We now ask which of 8 crystals that contain tantalum has a longitudinal speed of sound of 8.4 km/s, within 0.1 km/s. The longitudinal speed of sound is calculated with HSE06 in the unnamed code, one candidate at a time.

The following table gives the volume per atom for each candidate, as obtained in earlier calculations.

| candidate | structure | volume per atom (Å³) |
|---|---|---|
| TaC | rock salt | 11.006 |
| TaVB4 | Pmma | 8.414 |
| MgTa2O6 | C2/m | 12.389 |
| HfTa3CN3 | Pm-3m | 10.873 |
| TaNbN | P4/nmm | 12.959 |
| Ta3WN4 | P-6m2 | 10.498 |
| TaMo7 | P4/mmm | 15.680 |
| TaMoN2 | Pmma | 10.154 |

Earlier results for crystals that contain tantalum show that those with a larger volume per atom mostly have a lower longitudinal speed of sound. We use this to guide the choice of candidates. We begin with TaNbN, which gives 6.0 km/s. That lies below the target, so we look for a smaller volume per atom. The choice is TaVB4, whose volume per atom is 8.414 Å³, and the result is 8.4 km/s. This crystal is the one we were looking for, so the search ends here.